The aim is to identify the pressure for which the lattice parameter a of HgF (I4/mmm) equals 3.780 Å to within 0.004 Å. This is addressed by calculations with VASP 6.6.1 at the optPBE-vdW level. Runs can be carried out at 0, 0.5, 1 and 1.5 GPa and at no other settings.

At 0.5 GPa, a value of 3.749 Å is obtained. Because pressure usually shortens the lattice parameters, and the current value is too low, the search was moved to 0 GPa. There, 3.781 Å was obtained. This is within the tolerance of the target, 3.780 Å, and the search was ended after two runs.